I am searching for the share of Ca replaced by Mg that brings the lattice parameter a of CaO (rock salt) to 4.79 Å, within 0.03 Å. Each run is a PBEsol calculation in VASP. The settings open to me are 0, 25, 50, 75 and 100 %, and nothing else.

The first run, at 75 %, gives 4.40 Å. That falls short of the target. I needed a second point to see the direction and took 100 %: 4.21 Å. The linear estimate from the last two runs is about 24 %. I used 25 %, the closest setting, and got 4.67 Å. By a straight line through the last two results, the target lies at about 5 %. I ran the nearest setting, 0 %, and got 4.78 Å. This is within tolerance, so the search ends after four runs.